## Finding the biaxial strain in the (010) plane at which KInP2S7 (C2) reaches a target in-plane stress

The question is at which biaxial strain in the (010) plane the in-plane stress of KInP2S7 (C2) reaches 0.57 GPa, within 0.10 GPa. We answer it with MACE-MPA-0 calculations in MACE. The available runs are at -3, -1.5, +1.5 and +3 % only.

Starting from −3 %, we obtain −1.22 GPa. The value so far is too low. Since more stretching needs more tensile stress, the next setting to try is +1.5 %, and it gives 0.54 GPa. This is close enough to 0.57 GPa, within the tolerance. The search ends after two runs.